Which of 8 crystals of space group C222 has a Debye temperature of 284.48 K, within 6.00 K, was determined by calculating the Debye temperature of the candidates one by one with SevenNet-0 in SevenNet. Below, the volume per atom known from earlier calculations is tabulated for each of the candidates.

| candidate | volume per atom (Å³) |
|---|---|
| In6P5N | 24.35 |
| HfTa2Si6 | 15.10 |
| Ta2WSi6 | 14.33 |
| ZrHfGe2O8 | 12.84 |
| Zr2HfSiO8 | 13.13 |
| Ta2NbVO8 | 13.29 |
| Al6P5N | 18.64 |
| Ga6P5N | 19.29 |

Candidates were selected with the help of earlier results for crystals of space group C222, which show that a larger volume per atom mostly coincides with a lower Debye temperature. Initially, Al6P5N was calculated, and its Debye temperature was found to be 482.30 K. The result lay above the target. Accordingly, a candidate with a larger volume per atom was selected, namely In6P5N (24.35 Å³), which gave 249.71 K. As the value was too low, Ga6P5N was taken next because of its smaller volume per atom of 19.29 Å³. A value of 332.20 K was obtained. The search was ended without a match after three runs. From the results obtained and the rule used to guide the search, the wanted crystal would be expected to have a volume per atom between 19.29 Å³ and 24.35 Å³, but none of the untried candidates falls within this interval. The closest value was found for In6P5N, at 249.71 K.